Here the goal is a minimum direct gap of 3.201 eV for ZrSnPb2O6 (Cm), within 0.005 eV, and the setting to vary is biaxial strain in the (001) plane. All runs use LAK in VASP 6.6.1. Before these runs, all structures were relaxed with PBEsol. Settings other than -1.2, 0, +1.2 and +2.4 % could not be run, so only those values are covered.

The first run, at 0 %, gives 3.252 eV. Since the value is too high and a single point gives no direction, I tried -1.2 % next, which gives 3.301 eV. Linearly, the last two runs point to about +1.2 %. I used +1.2 %, the nearest setting, and got 3.217 eV. That moved the right way but not far enough, so the next run is at +2.4 %, further on. It gives 3.203 eV. With that, the target is met within tolerance and no further runs are needed.